Finding the right thickness of a film with (11-20) faces for a target electron affinity in MgGeN2 (P3m1)

For MgGeN2 (P3m1), I searched for the thickness of a film with (11-20) faces that sets its electron affinity to 4.005 eV, within 0.005 eV, using PBEsol in the unnamed code. I could only run the calculations at 6.4, 9.6, 12.8 and 16 Å, so the answer has to come from those settings.

At 12.8 Å, the result is 4.027 eV.

That is too high, and one run does not tell me which way to go, so I tried 9.6 Å next. It gives 4.007 eV. This falls within the tolerance, and I stopped there.